At which strain along [110] under uniaxial stress does the volume per atom of SiC (zinc blende) reach 10.604 Å³, within 0.020 Å³? Calculations with r2SCAN in GPAW are used to answer this question. Within this study, a crystal can be computed at -3, -1.5, 0, +1.5 and +3 % only.

The search begins at −1.5 %, where the result is 10.271 Å³.

It is well established that stretching a crystal usually gives it more volume. As the current result was too low, the setting +1.5 % was the sensible next choice, and it returned 10.494 Å³.

A straight line through the last two runs reaches the target at about +3.0 %. The nearest available setting is +3 %, which gives 10.602 Å³.

The result falls within the tolerance, which concludes the search.